### Search of films that contain bromine for a target ionisation energy

Objective: identify which of 9 films that contain bromine has an ionisation energy of 6.7 eV, within 0.1 eV. The ionisation energy is calculated with PBE0@PBE in GPAW 26.7.0, one candidate at a time. Structural relaxation was done separately, with PBE, prior to these calculations.

Candidate band gaps from earlier calculations are tabulated below.

<table>
<tr><th>candidate</th><th>crystal structure</th><th>film</th><th>band gap (eV)</th></tr>
<tr><td>Mg2PBr(11-20)</td><td>R3m</td><td>16.9 Å</td><td>2.26</td></tr>
<tr><td>SrCa2Br2F4(110)</td><td>–</td><td>10 Å, Br at the surface</td><td>6.21</td></tr>
<tr><td>Rb2BrCl(110)</td><td>P4/mmm</td><td>11.6 Å</td><td>5.77</td></tr>
<tr><td>K3BrCl2(001)</td><td>Immm</td><td>13.8 Å</td><td>6.18</td></tr>
<tr><td>Ca2BrF3(010)</td><td>–</td><td>8 Å, Br at the surface</td><td>4.65</td></tr>
<tr><td>TlBr(001)</td><td>rock salt</td><td>13.5 Å</td><td>4.18</td></tr>
<tr><td>Li2AgBr3(010)</td><td>C2/m</td><td>12.0 Å</td><td>4.69</td></tr>
<tr><td>BaBrCl(100)</td><td>P4/nmm</td><td>4.9 Å</td><td>7.12</td></tr>
<tr><td>CsGeBr3(11-20)</td><td>R3m</td><td>4.0 Å</td><td>4.53</td></tr>
</table>

Earlier results for films that contain bromine show that a larger band gap mostly goes with a higher ionisation energy. This guides the choice among films that contain bromine.

The first candidate is Li2AgBr3(010), with an ionisation energy of 7.4 eV. Since the value exceeds the target, TlBr(001) is chosen next for its smaller band gap of 4.18 eV. Result: 6.4 eV. By a linear estimate from the last two results, the target lies at a band gap near 4.33 eV. CsGeBr3(11-20), at 4.53 eV, is the closest remaining candidate and gives 6.7 eV. This crystal meets the target of 6.7 eV within tolerance. The search ends after three runs.